For NaLiTe2 (P6_3/mmc), the question is which biaxial strain in the (0001) plane gives a volume per atom of 28.890 Å³ within 0.070 Å³. Each run is a MACE-MPA-0 calculation in MACE 0.3.16. Calculations are available only at -1.5, -0.75, 0, +0.75 and +1.5 %.

The search begins at 0 % with a result of 28.546 Å³. The last result is too low. As stretching a crystal usually gives it more volume, the next candidate is +0.75 %, whose run gives 28.906 Å³. The result lies within the tolerance, and the search stops here.